The question here is which share of V replaced by Nb gives V (bcc) a mean nearest-neighbour distance of 2.7775 Å, within 0.0100 Å. I calculated it with PBEsol in Quantum ESPRESSO 7.5. The only settings available for runs are 0, 25, 50, 75 and 100 %.

I started at 100 %, which gives 2.8316 Å.
Since the starting setting was already an extreme one and the result was too high, I could only move in one direction. The next run, with 50 %, gives 2.7064 Å.
By a straight line through the two latest results the target lies at about 78 %. At 75 %, the closest available, I get 2.7721 Å.
That is within the tolerance, so the search ends here.